Among 10 films with (100) faces that contain tin, we want one whose surface energy comes to 0.72 J/m², within 0.03 J/m². The calculations use PET-MAD-S 1.6 in UPET 0.3.1, one candidate at a time.

From earlier calculations we already know the mean nearest-neighbour distance of each candidate. Here they are:

```
candidate,crystal structure,film,mean nearest-neighbour distance (Å)
LaCu2Sn2(100),P4/nmm,9.0 Å,2.7041
Ag2PdSn(100),Pmn2_1,7.0 Å,2.8082
BeAg2SnS4(100),I-4,8.4 Å,2.2127
Pt2SiSn(100),Pmn2_1,7.2 Å,2.4415
Ag3Sn(100),Pmmn,9.5 Å,2.9308
Pd2GeSn(100),Pmn2_1,7.1 Å,2.5298
Sn2SeS(100),Pmn2_1,6.2 Å,2.5603
CuAg2Sn(100),Pmn2_1,6.9 Å,2.7571
Li2Sn5(100),P4/mbm,15.3 Å,2.9912
PdSn(100),Pnma,6.1 Å,2.6264
```

Earlier results tell us something useful about films with (100) faces that contain tin: when the mean nearest-neighbour distance is larger, the surface energy is mostly lower. This guides which candidate we pick.

We start with BeAg2SnS4(100). Its surface energy comes out as 0.82 J/m². That is too high, so next we try a crystal with a larger mean nearest-neighbour distance: Pt2SiSn(100), whose mean nearest-neighbour distance is 2.4415 Å. It gives 1.32 J/m². The result for Pt2SiSn(100) moved away from the target, against the rule of thumb. So the mean nearest-neighbour distance does not decide everything here, and we carry on with the search. We are above the target, which points to a larger mean nearest-neighbour distance. The next candidate is Ag3Sn(100), with a mean nearest-neighbour distance of 2.9308 Å, and it gives 0.72 J/m². This crystal matches the target of 0.72 J/m², so we are done after three runs.